Aim: among 12 crystals of space group Cm that contain nitrogen, find one with a density of 6.05 g/cm³, within 0.20 g/cm³. Candidates are calculated one by one with PBE in SIESTA 5.4.2. Known in advance for all candidates: the mean atomic mass.

```
candidate    mean atomic mass (u)
AlGa4InN6                   42.06
ScB3N4                      16.68
Hf2Nb3CN4                   70.37
Zr7HfC3N5                   57.70
Zr3Nb3CN5                   52.87
InAlN2                      42.45
Ga5InN6                     45.62
HfTaNb5N7                   65.86
ZrTaNb5N7                   59.63
TiTaNb5N7                   56.53
Ta3Nb3CN5                   75.30
ScAlGaIn3N6                 47.51
```

Guide for the search: in crystals of space group Cm that contain nitrogen, earlier results pair a higher mean atomic mass mostly with a higher density.

1. First run on ZrTaNb5N7: 8.92 g/cm³.
2. Since the value is above the target, InAlN2 follows, with its lower mean atomic mass of 42.45 u. It gives 5.31 g/cm³.
3. A straight line through the last two results puts the target at a mean atomic mass of about 45.97 u. Nearest among those left: Ga5InN6 (45.62 u), giving 6.03 g/cm³.

That matches the target within tolerance. The search ends with this crystal.